Among 12 crystals that contain oxygen, a crystal with a volume per atom of 13.74 Å³, within 0.30 Å³, is sought. The candidates are calculated individually with PBE in VASP. The table below gives the known mean atomic mass for every candidate.

| candidate | structure | mean atomic mass (u) |
|---|---|---|
| Mg2CdO3 | P6/mmm | 35 |
| Bi3O | Pm-3n | 161 |
| Pb5B4O11 | P1 | 63 |
| BO | rock salt | 13 |
| HfSiO4 | I4mm | 45 |
| TaO5 | P-62m | 43 |
| Li3OF | Pm-3m | 11 |
| Ta2NbO3 | P6/mmm | 84 |
| Al4O | P4/mmm | 25 |
| BPO4 | I-4 | 18 |
| Ta2O5 | Pmmm | 63 |
| Nb2O | Pnnm | 67 |

In earlier results for crystals that contain oxygen, the mean atomic mass and the volume per atom mostly rise together, so that a higher mean atomic mass tends to accompany a larger volume per atom. This informs the choice of candidate.

Calculation begins with Mg2CdO3, which gives 11.84 Å³. Since the value falls short of the target, the next candidate has a higher mean atomic mass. This is HfSiO4 (45 u), which yields 13.87 Å³. This crystal therefore meets the requirement, and the search concludes after two runs.